At which biaxial strain in the (001) plane does SrPtGe3 (I4mm) reach a density of 8.563 g/cm³, to within 0.020 g/cm³? This is settled by PBEsol calculations run in GPAW 26.7.0. Available settings for the runs: -4.5, -3, -1.5 and 0 %, and no others.

The search starts at 0 %, which gives 8.193 g/cm³. Current result is too low, and stretching a crystal usually lowers its density. That points to -1.5 %, which comes out at 8.310 g/cm³.

Fitting a straight line to the last pair of runs points to about -4.7 %. At -4.5 %, the nearest setting on offer, the result is 8.572 g/cm³. Close enough to 8.563 g/cm³. Done after three runs.